At what biaxial strain in the (0001) plane does the band gap of MgZnO2 (R-3m) come to 5.400 eV, within 0.010 eV? The runs below, done with PBE0@PBE in GPAW, answer this. The crystal structures were relaxed beforehand with a different method, PBEsol. Keep in mind that we can run it at -4.5, -3, -1.5 and 0 %, and at no other setting.

I started at 0 %, which gave 5.176 eV. Next comes −1.5 %, with a result of 5.292 eV. The reason for this choice is that the first run, at an end of the available settings, gave a value that was too low, which leaves only one side open. The linear estimate from the two latest runs is about −2.9 %. At −3 %, the nearest setting available, the result was 5.394 eV. This result is close enough to 5.400 eV, so no further runs are needed. The search took three runs in total.